Screening crystals that contain selenium for a target bulk modulus

This entry searches 12 crystals that contain selenium for one with a bulk modulus of 50.11 GPa, within 2.00 GPa. Each candidate is calculated in turn with PBEsol in the unnamed plane-wave code.

Earlier calculations already give the volume per atom for every candidate, as listed here.

```
candidate    structure  volume per atom (Å³)
AlAgSiTe3Se         P1                 28.16
In4SeS3             Pm                 23.76
Ge4TeSe3           R3m                 23.14
PdPt3Se8           R-3                 19.24
HgSn5Se6          C2/m                 25.70
Ag2HgGeSe4       I-42m                 25.84
Ge3Se5O             P1                 24.38
Ga2Cu2SeS3          C2                 19.02
Mg2SnSe3          Immm                 22.62
Sn3PbSeS3         Imma                 24.85
AlWSe4            C2/m                 20.71
Mg3Te2Se         I-4m2                 30.79
```

Earlier results for crystals that contain selenium show that those with a larger volume per atom mostly have a lower bulk modulus, which helps guide the choice.

The search starts with AlWSe4, which gives 64.14 GPa.

That is above the target. Next comes Mg2SnSe3, with a larger volume per atom of 22.62 Å³, and it gives 60.35 GPa.

A straight line through the last two results puts the target at a volume per atom of about 27.78 Å³. Of the candidates left, AlAgSiTe3Se comes nearest, at 28.16 Å³, and gives 34.09 GPa.

The last two results, joined by a straight line, suggest a volume per atom of about 24.78 Å³. Next is therefore Sn3PbSeS3, at 24.85 Å³, the nearest remaining candidate, giving 59.61 GPa.

Drawing a straight line through the two latest results, the target should lie near a volume per atom of 26.08 Å³. The closest remaining candidate is Ag2HgGeSe4 (25.84 Å³), which yields 56.30 GPa.

After five runs, the search ends without a match. The results so far and the rule that guided the search point to a volume per atom between 25.84 Å³ and 28.16 Å³, but none of the untried candidates falls in that range. The closest result was that of Ag2HgGeSe4, at 56.30 GPa.